Locating a crystal with a set transverse speed of sound among crystals that contain cerium

Of 10 crystals that contain cerium, which reaches a transverse speed of sound of 1.84 km/s, within 0.05 km/s? Calculations with MACE-MPA-0 in MACE 0.3.16 answer this, one candidate at a time. Earlier calculations provide the volume per atom listed below for each candidate.

```
candidate  structure  volume per atom (Å³)
Ce2AlRuO6     P4/mmm                11.569
Ce2HfO6         Immm                12.679
Ce2CoO4       I4/mmm                13.271
CeNi4Ge         Cmmm                14.261
LaCeZn17         R3m                16.629
CeZnCu          Imm2                19.775
CeAsO         P4/nmm                17.682
LaCeO3          P3m1                15.897
Ce2TiO6        P-3m1                12.207
Ce3ZrO8        Pm-3m                13.012
```

Earlier results for crystals that contain cerium show that a larger volume per atom mostly goes with a lower transverse speed of sound. This guides the choice of candidates. Starting with Ce2TiO6 gives a transverse speed of sound of 3.22 km/s. Too high. Next is a crystal with a larger volume per atom: CeZnCu, at 19.775 Å³. It gives 1.78 km/s. The result lies below the target, so CeAsO is tried next, as its volume per atom is smaller (17.682 Å³). It gives 2.89 km/s. The search found no match. By the results and the search rule, the wanted crystal should have a volume per atom from 17.682 Å³ to 19.775 Å³, and no untried candidate lies in that range. The closest result was 1.78 km/s, for CeZnCu.